Among 15 crystals of space group I-4m2, which one has a volume per atom of 16.73 Å³ to within 0.90 Å³? I find out by calculating candidates one by one with PET-OMAD-S, in UPET.

I list the candidates with their mean atomic mass, which is known in advance.

```
candidate   mean atomic mass (u)
Al2InSbP2                  58.75
CdHg2S3                   101.63
Al2InSbAs2                 73.40
W2Si3C5                    51.20
Hg3Te2Se                  155.99
Al2InSbN2                  53.09
SnAs2Te4                  111.28
AlGa2As3                   65.20
ZnNiPCl                    47.62
SiGe5                      65.21
PbBi2Te4                  162.22
TiSnS4                     49.14
MgZn2Te3                   89.64
Ga3As2P                    65.00
AlGa4N5                    37.59
```

Earlier results for crystals of space group I-4m2 show that those with a higher mean atomic mass mostly have a larger volume per atom, and I use this to guide the choice.

The first candidate is MgZn2Te3, and its volume per atom comes out as 29.70 Å³. To bring the value down I take AlGa4N5, whose mean atomic mass of 37.59 u is lower. It yields 11.20 Å³. Drawing a straight line through the two latest results, I expect the target at a mean atomic mass of roughly 53.15 u. Among those left, Al2InSbN2, at 53.09 u, is nearest, and I obtain 16.95 Å³. This crystal fits 16.73 Å³, and it ends the search after three runs.